# Finding the biaxial strain in the (0001) plane at which Ti3Ga (P6_3/mmc) reaches a target in-plane stress

This section determines which biaxial strain in the (0001) plane brings the in-plane stress of Ti3Ga (P6_3/mmc) to 2.597 GPa within 0.300 GPa, using r2SCAN in the unnamed code. Calculations are available only at -1.5, -0.75, +0.75 and +1.5 %.

The initial run is made at +0.75 % and gives 1.852 GPa.

It is known that more stretching needs more tensile stress. Given a result that is too low, the search continued with +1.5 %, which gave 3.455 GPa.

Between +0.75 % and +1.5 % no further setting is available, and neither of their results lies within the tolerance of the target value. The target, 2.597 GPa, would be reached at about +1.10 % on a straight line between them. The closest result is that of +0.75 %, 1.852 GPa.